Search among crystals of three elements for a target band gap

The aim was to find which of 11 crystals of three elements had a band gap of 5.23 eV, within 0.05 eV. The band gap was calculated for one candidate at a time with GLLB-SC in GPAW 26.7.0. Relaxation of the structures had been done with rev-vdW-DF2, ahead of the calculations listed here.

The candidates, with their mean atomic mass as already known:

| candidate | structure | mean atomic mass (u) |
|---|---|---|
| SnPb3Se4 | P4mm | 132.02 |
| Ge3SnSe4 | Pm | 81.56 |
| B6SbN5 | R32 | 21.39 |
| ZnPbSe2 | P3m1 | 107.63 |
| Mo4Te5Se3 | P3m1 | 104.89 |
| Mo4Te5Se3 | Pm | 104.89 |
| W4Se7S | P3m1 | 110.02 |
| GeSnS2 | Pmc2_1 | 63.86 |
| W4Te7S | Pm | 138.38 |
| CdSnO2 | Aem2 | 65.78 |
| AlBN2 | P-62m | 16.45 |

The candidates were ordered using earlier results for crystals of three elements: in those, a higher mean atomic mass mostly meant a smaller band gap. For SnPb3Se4, the first candidate, the band gap came out as 0.60 eV. The value was below the target. A lower mean atomic mass was needed, and AlBN2, at 16.45 u, gave 5.22 eV. This crystal met the target within the tolerance, so the search ended here.